Solution: choosing among crystals that contain bromine by density

The task is to find, among 13 crystals that contain bromine, a crystal whose density is 4.93 g/cm³ to within 0.20 g/cm³. The density is computed with r2SCAN+D3(BJ) in the unnamed code, one crystal after another.

The table lists the mean atomic mass of the candidates, which is known in advance.

\begin{tabular}{lrr}
\hline
candidate & structure & mean atomic mass (u) \\
\hline
HC4BrN & P-1 & 20.4 \\
Ag4BrCl3 & P-43m & 77.2 \\
BiSBr & Pnma & 107.0 \\
LaBr2Cl & Pm & 83.5 \\
Au5HBr4 & I4/mmm & 130.5 \\
Zn6As3BrCl2 & P31m & 64.0 \\
CaHBr & P4/nmm & 40.3 \\
YBr & P-3m1 & 84.4 \\
BiBr & C2/m & 144.4 \\
NbBr2O & C2 & 67.2 \\
BiSeBr & Pnma & 122.6 \\
SnH9C3Br & P2\_1/m & 17.4 \\
SnBr2F2 & Cmmm & 63.3 \\
\hline
\end{tabular}

Previous results for crystals that contain bromine indicate that the density is mostly higher when the mean atomic mass is higher. That helps us choose among the candidates. The first candidate is Zn6As3BrCl2, and its density comes out as 4.44 g/cm³. With the value too low, the next choice is NbBr2O, which has a higher mean atomic mass of 67.2 u and gives 4.86 g/cm³. This is the crystal that meets the target of 4.93 g/cm³, so the search is complete.